## Searching crystals that contain indium for a target longitudinal speed of sound

This page records a search among 9 crystals that contain indium for a longitudinal speed of sound of 6.36 km/s, with a tolerance of 0.10 km/s. Each candidate is calculated in turn with PET-OMat-S in UPET.

From previous calculations, the mean nearest-neighbour distance of each candidate is as follows.

```
candidate,structure,mean nearest-neighbour distance (Å)
ScAl3GaInN6,Cm,1.943
Li3InCo2O6,C2/m,1.989
Al3Ga2InP6,Cm,2.393
ScZrInC,P-6m2,2.526
InCo2Cu,P3m1,2.540
YGaInAs3,C2/m,2.781
InN,rock salt,2.357
Y2ScInN4,C2/m,2.356
Al2In2SbAs2P,Cmmm,2.724
```

Among crystals that contain indium, a larger mean nearest-neighbour distance has mostly gone with a lower longitudinal speed of sound in earlier results. We use this to choose the next candidate. Starting with Al2In2SbAs2P, the result is 4.08 km/s. The value falls short of the target, which points to a smaller mean nearest-neighbour distance. The next candidate is Y2ScInN4, with 2.356 Å, giving 6.95 km/s. From a straight line through the last two results, the mean nearest-neighbour distance we want is about 2.432 Å. The nearest remaining candidate is Al3Ga2InP6 (2.393 Å), giving 6.35 km/s. This is the crystal we were looking for, so the search ends here.